Goal: among 12 crystals of space group C2/m, find one with a formation energy of -0.671 eV/atom, within 0.080 eV/atom. Formation energy is calculated one candidate at a time with HSE06 in the unnamed plane-wave code.

For each candidate, mean nearest-neighbour distance is already known from earlier calculations:

| candidate | mean nearest-neighbour distance (Å) |
|---|---|
| RuGe | 2.487 |
| NiCuAu2Sn4 | 2.620 |
| MgBi2O6 | 2.014 |
| Pd3PtSi8 | 2.392 |
| Mg2VO3 | 2.090 |
| Pb5SeS4 | 2.982 |
| MgSb2O6 | 1.929 |
| SnPb3Se4 | 3.044 |
| MgP2O6 | 1.573 |
| MgAs2O6 | 1.710 |
| Sn5PbS6 | 2.863 |
| AlWS4 | 2.312 |

The choice follows a trend seen before in crystals of space group C2/m. A larger mean nearest-neighbour distance there mostly means a higher formation energy.

1. Starting point RuGe, result -0.199 eV/atom.
2. This is too high, so a crystal with a smaller mean nearest-neighbour distance comes next: AlWS4, whose mean nearest-neighbour distance is 2.312 Å. It gives -0.703 eV/atom.

This crystal is the one the search was looking for.